We are looking for a crystal among 10 crystals of space group Pc whose Debye temperature is 291.0 K, give or take 20.0 K. Each candidate is calculated separately with PET-OMAD-S in UPET 0.3.1. We start from the mean nearest-neighbour distance of each candidate, which earlier calculations provide. The table shows the values.

| candidate | mean nearest-neighbour distance (Å) |
|---|---|
| Cd2Sn2AsP3 | 2.5158 |
| TaNbBi2 | 2.8435 |
| AlGaSbAs | 2.5020 |
| VMo3C2 | 2.0508 |
| Hg2BiSbAs2 | 2.8271 |
| Mg2SiGeN4 | 1.8591 |
| Cd2Pb2TeSe2S | 2.7960 |
| TaNbN2 | 2.2045 |
| HfWO4 | 2.0371 |
| TaNbSb2 | 2.7678 |

The choice is guided by what earlier results show for crystals of space group Pc: where the mean nearest-neighbour distance is larger, the Debye temperature is mostly lower. For Mg2SiGeN4, the first crystal we try, the result is 728.5 K. The value is above the target, so we go to a larger mean nearest-neighbour distance. Cd2Sn2AsP3, with 2.5158 Å, gives 257.7 K. A linear estimate from the last two results points to a mean nearest-neighbour distance of roughly 2.4694 Å. The closest candidate left is AlGaSbAs, at 2.5020 Å, which gives 287.7 K. This is the crystal we were looking for, so the search stops here.